Step by step: choosing the strain along [110] under uniaxial stress for a wanted density in Zr2Nb2N3 (I4/mmm)

Using PET-OMat-S in UPET, we will search for the strain along [110] under uniaxial stress at which the density of Zr2Nb2N3 (I4/mmm) comes to 7.46 g/cm³, allowing a deviation of 0.01 g/cm³. Keep in mind that runs can only be done at the following settings: 0, +1.2, +2.4 and +3.6 %.

As a first run, we take 0 %. This gives 7.53 g/cm³. So far the value is too high. Since stretching a crystal usually lowers its density, the next setting should lie on the side this points to, so we try +1.2 %. It gives 7.50 g/cm³. From the last two runs, a linear estimate puts the target at roughly +2.8 %. We take +2.4 %, the nearest available setting, and obtain 7.46 g/cm³. We are now within the tolerance, which ends the search after three runs.